### Sn3N4 (P6_3/m): finding the share of Sn replaced by Ge that gives the wanted Young's modulus

I wanted the share of Sn replaced by Ge at which Sn3N4 (P6_3/m) has a Young's modulus of 172.8 GPa, to within 6.0 GPa. To find it, I ran PBEsol in the unnamed plane-wave code. I have 0, 66.7, 83.3 and 100 % to choose from when setting up runs, and nothing in between.

Starting at 100 %, I get 209.3 GPa. The next run uses 66.7 % and gives 146.8 GPa. I chose it because the first run, made at the extreme setting, gave a result that was too high, so only settings on one side were left. By a straight line through the two latest results the target lies at about 81 %. At 83.3 %, the closest available, I get 169.3 GPa. That is close enough to 172.8 GPa, so I ended the search here.

All runs mentioned so far, in the order I made them:

| share replaced (%) | Young's modulus (GPa) |
|---|---|
| 100 | 209.3 |
| 66.7 | 146.8 |
| 83.3 | 169.3 |